## Searching crystals that contain barium for a given volume per atom

There are 13 candidates, all crystals that contain barium. The goal is a volume per atom of 11.022 Å³, with a tolerance of 0.600 Å³. Calculations use MACE-MPA-0 in MACE 0.3.16, one crystal at a time.

For every candidate, the mean atomic mass is already known:

```
candidate                 mean atomic mass (u)
BaAl2P2 (P6_3/mmc)                        50.6
BaSrHfTiO6 (F-43m)                        54.7
Ba2Sr2HfTi2NbO12 (P-4m2)                  50.5
BaSrCu6O8 (Immm)                          45.9
BaGe2 (CdI2 type)                         94.2
Ba3TaRhO7 (I4mm)                          67.3
Ba2LaCu2BiO7 (Pmm2)                       66.3
BaSrTiPbO6 (F-43m)                        57.6
BaCaHf2O6 (Fm-3m)                         63.0
BaZrAl2O6 (Imm2)                          37.9
BaCa3 (Fm-3m)                             64.4
BaSc2HfO6 (R32)                           50.2
Ba2AlSbO6 (Fm-3m)                         51.9
```

Earlier results cover crystals that contain barium. In these, the volume per atom is mostly larger where the mean atomic mass is higher. The search uses this as a guide.

1. The opening candidate, Ba2AlSbO6, yields 13.156 Å³.
2. Too high. BaSc2HfO6, with a lower mean atomic mass of 50.2 u, comes next. It yields 13.492 Å³.
3. Against expectation, BaSc2HfO6 moved the result away from the target. The mean atomic mass does not explain everything. To lower the result, we selected BaSrCu6O8, whose mean atomic mass of 45.9 u was lower, and obtained 14.785 Å³.
4. The rule of thumb fails for BaSrCu6O8. The result moved away from the target. The mean atomic mass is only a partial guide. Being too high, the value points to a lower mean atomic mass. Accordingly, BaZrAl2O6 (37.9 u) is calculated next, giving 11.334 Å³.

The result matches 11.022 Å³. This crystal is the answer.